This search concerns Ti (P6/mmm). We want its density to come to 4.986 g/cm³, within 0.010 g/cm³, by choosing the pressure. Each setting is calculated with PBEsol in VASP. The runs are limited to 0, 2, 4 and 8 GPa.

At 0 GPa, the first run gives 4.831 g/cm³.

The result so far is too low. We know that pressure raises the density. So the next run uses 2 GPa. It gives 4.909 g/cm³.

By a straight line through the last two points, the target lies at about 4.0 GPa. We run at 4 GPa, the nearest setting. This gives 4.985 g/cm³.

This result matches 4.986 g/cm³ within the tolerance. So the search is complete.